### Finding the pressure that gives MoB2 (P6/mmm) the bulk modulus we want

At what pressure does the bulk modulus of MoB2 (P6/mmm) reach 386.9 GPa, to within 4.0 GPa? In this example we answer that question with PBEsol calculations in VASP 6.6.1. Runs are possible at 0, 5, 10, 15 and 20 GPa, and at no other settings in between or beyond these.

We begin at 0 GPa, which gives 320.6 GPa. Because the first run was already at an extreme setting and came out too low, only settings in the other direction remain. We therefore move to 5 GPa, which gives 340.6 GPa.

Using a linear estimate based on the last two runs, the target should lie at about 16.6 GPa. We try 15 GPa, the nearest available setting, which gives 379.9 GPa. We are getting closer, but not yet there. Going further, to 20 GPa, gives 399.2 GPa. Neither 15 GPa nor 20 GPa gives a result within the tolerance, even though the target of 386.9 GPa lies between them and they are adjacent settings. The closest result is 379.9 GPa, from 15 GPa. If we join the two results with a straight line, the target is reached at about 16.8 GPa.

The table below lists every run described above, in the order in which they were carried out.

```
pressure (GPa)  bulk modulus (GPa)
0                            320.6
5                            340.6
15                           379.9
20                           399.2
```